Calculations with PBEsol in VASP are used to find which of 14 crystals that contain rubidium has a Fermi velocity of 1.613 ×10⁵ m/s, within 0.200 ×10⁵ m/s. They are made for one candidate at a time. The table below lists the volume per atom of each candidate, as known from earlier calculations.

| candidate | volume per atom (Å³) |
|---|---|
| RbVO2 (P4/mmm) | 14.328 |
| RbCl3 (I4/mmm) | 26.263 |
| RbIn (Fd-3m) | 33.868 |
| RbO2 (I4/mmm) | 18.817 |
| RbSmTe2 (R-3m) | 37.989 |
| RbBi (P4/mmm) | 35.252 |
| RbMnTe2 (I-4m2) | 33.069 |
| RbN2 (I4/mmm) | 20.900 |
| RbTiSeO (Pmm2) | 24.678 |
| RbI3 (I4/mmm) | 40.819 |
| CsRb3 (Fm-3m) | 90.887 |
| RbCeSeO (Pmm2) | 30.468 |
| RbSe2 (I4/mmm) | 32.714 |
| CsRb (P2_1/m) | 96.480 |

The choice is guided by what earlier results show for crystals that contain rubidium: a larger volume per atom usually comes with a higher Fermi velocity.

1. The search starts with RbN2. Its Fermi velocity is 3.412 ×10⁵ m/s.
2. This is too high, so the next candidate should have a smaller volume per atom: RbVO2, with a volume per atom of 14.328 Å³. It gives 1.545 ×10⁵ m/s.

With this, the crystal that matches the target of 1.613 ×10⁵ m/s has been found.